## Which biaxial strain in the (0001) plane gives Cd8Te3Se4S (P3m1) the desired mean nearest-neighbour distance

For Cd8Te3Se4S (P3m1), we search for the biaxial strain in the (0001) plane that gives a mean nearest-neighbour distance of 2.7103 Å within 0.0007 Å. The runs use PBE in VASP 6.6.1. Calculations are available only at -1, -0.5, 0, +0.5 and +1 %.

Run one uses -0.5 % and gives 2.7033 Å.

So far the value is too low. The next setting is 0 %, chosen because stretching a crystal usually moves its atoms apart. It gives 2.7068 Å.

A straight line through the last two runs reaches the target at about +0.50 %. The nearest available setting is +0.5 %. It gives 2.7102 Å.

The tolerance is met, and the search ends here.